This search uses PBEsol in the unnamed code to find the pressure at which Nb5Si3 (I4/mcm) reaches a volume per atom of 15.29 Å³ within 0.03 Å³. Runs were not possible at arbitrary settings. We could use -1, 0, 0.7, 3 and 7.5 GPa and no others.

We begin at 0 GPa and obtain 15.82 Å³. The result so far is too high. Since pressure lowers the volume per atom, the next setting should lie on the side that corrects this, so we ran 3 GPa, which gave 15.60 Å³.

From a linear estimate based on the last two runs, about 7.23 GPa should reach the target. The closest setting available is 7.5 GPa, giving 15.30 Å³. This result meets the target within the tolerance, so we stopped the search at this point.